Calculations with PET-OMat-S in UPET 0.3.1 were used to determine the strain along [001] under uniaxial stress at which the mean nearest-neighbour distance of YSc4N5 (I4/mmm) reaches 2.2435 Å, within 0.0010 Å. No settings other than -1, -0.5, 0, +0.5 and +1 % were considered in the calculations.

The search is started at 0 %, where 2.2323 Å is obtained. The next run used +0.5 %, which gave 2.2391 Å. This setting was chosen on the side indicated by physics, since stretching a crystal usually moves its atoms apart and the preceding value was too low.

A linear estimate through the last two results gives about +0.82 %. The closest available setting, +1 %, is used next and yields 2.2462 Å. No setting met the tolerance. The target 2.2435 Å lies between the results for the neighbouring settings +0.5 % and +1 %, but neither result falls within the tolerance. The closest result, 2.2462 Å, was obtained with +1 %. A linear interpolation between the two results reaches the target at about +0.81 %.

The runs are summarized in the following table in the order in which they were made.

| strain (%) | mean nearest-neighbour distance (Å) |
|---|---|
| 0 | 2.2323 |
| 0.5 | 2.2391 |
| 1 | 2.2462 |